Problem: which of 13 sheets that contain sulfur has a minimum direct gap of 0.6 eV within 0.1 eV? The minimum direct gap is calculated one candidate at a time with PBE+D3(BJ) in the unnamed code.

Values of mean nearest-neighbour distance for the candidates, from earlier calculations:

```
candidate,form,mean nearest-neighbour distance (Å)
W2MoS6,3 layers,2.404
Ga6TeSe3S2,3 layers,2.439
Hf3Se5S,2 layers,2.624
ZrSnS4,2 layers,2.557
Ga4In2SeS5,2 layers,2.405
BiSb3Te5S,single layer,2.774
Pt2SnSe3S3,single layer,2.511
WMoSe2S2,5 layers,2.444
WS2,"parallel, S over W",2.409
WSeS,"parallel, S over W",2.453
HfS2,single layer,2.546
PtS2,single layer,2.392
GaInTeS,"turned 180°, S over a hollow",2.601
```

In earlier results for sheets that contain sulfur, the minimum direct gap mostly falls as the mean nearest-neighbour distance rises: a larger mean nearest-neighbour distance goes with a smaller minimum direct gap. The candidates are chosen accordingly.

Starting with WMoSe2S2, the calculated minimum direct gap is 1.2 eV. Since the value lies above the target, GaInTeS is chosen for its larger mean nearest-neighbour distance of 2.601 Å. It yields 1.0 eV. Too high. Next: Hf3Se5S, with a larger mean nearest-neighbour distance (2.624 Å). Result: 0.7 eV. With this result the crystal matches the target of 0.6 eV within the tolerance, and the search stops.